Tuning the static permittivity of Mg2ZnO3 (P-3m1) by biaxial strain in the (0001) plane

Target: a static permittivity of 10.4 for Mg2ZnO3 (P-3m1), within 0.1. Setting: biaxial strain in the (0001) plane. Method: PBEsol in VASP. Calculations are available only at -1, 0, +1 and +2 %.

Run one uses 0 % and gives 9.4.
The result is too low. To find the direction, we run at -1 % and obtain 10.4.
With 10.4 at -1 %, the target of 10.4 is met after two runs.